Which biaxial strain in the (0001) plane brings the volume per atom of VAsCl (P3m1) to 18.11 Å³? We accept results within 0.04 Å³. Each run is done with VASP at the PBE+D3(BJ) level. Runs can be done at -2, -1, 0, +1 and +2 % and nowhere else. Any answer has to come from one of these settings.

At 0 %, the first calculation gives 17.94 Å³. The search stands at a value that is too low. It is known that stretching a crystal usually gives it more volume. Following that, the next setting is +1 %. It gives 18.10 Å³. The result falls within the tolerance. The search is done, with two runs in total.